The aim is to determine the strain along [0001] under uniaxial stress for which GaInCuO4 (R3m) attains a transverse strain of 0.393 %, within a tolerance of 0.080 %. The calculations are carried out in VASP 6.6.1 with PBEsol. Calculations are available only at the following settings: -2, -1, +1 and +2 %.

Starting at +2 %, the value obtained is -0.773 %.

So far the result is too low. It is known that a crystal that is stretched in one direction usually shrinks across it. The search therefore moves to +1 %, which yields -0.388 %.

Linear estimation from the two latest results suggests a setting of about -1.0 %. The nearest one available, -1 %, returns 0.380 %.

This value meets the target of 0.393 % within the tolerance, which concludes the search.